Screening films that contain platinum for a target work function

Among 12 films that contain platinum, which reaches a work function of 4.43 eV to within 0.03 eV? GPAW calculations with PBEsol, one candidate at a time, will tell. For every candidate, the mean nearest-neighbour distance is already available from previous calculations and is listed below.

| candidate | crystal structure | film | mean nearest-neighbour distance (Å) |
|---|---|---|---|
| Pt2Se3S(010) | Cm | 5.6 Å | 2.3893 |
| PtAs2(001) | C2/m | 5.5 Å | 2.4760 |
| Pt3Se4S2(010) | C2/m | 22.2 Å | 2.4187 |
| Al4Pt(110) | I4/m | 8.8 Å | 2.5531 |
| TiPtGe2(010) | Pmc2_1 | 6.4 Å | 2.5004 |
| ZnAl2Ga2Pt(010) | R3m | 8.4 Å | 2.5092 |
| Ta3Pt2Si2Ge2(001) | – | 13 Å, Pt at the surface | 2.6144 |
| PtRu2(001) | Immm | 12.2 Å | 2.6174 |
| PtGe(010) | Pnma | 7.4 Å | 2.4619 |
| PtSn4(001) | Ccce | 6.4 Å | 2.6417 |
| Ga2InPt2(0001) | – | 10 Å, In at the surface | 2.5809 |
| Al3Pt2(10-10) | P-3m1 | 10.9 Å | 2.4835 |

Earlier results for films that contain platinum show that those with a larger mean nearest-neighbour distance mostly have a smaller work function. This guides the choice of candidates.

We start with Pt2Se3S(010) and obtain 5.46 eV.

Above the target. Next is Al4Pt(110), whose mean nearest-neighbour distance is larger at 2.5531 Å, with a result of 4.44 eV.

That is the crystal sought. Search complete after two runs.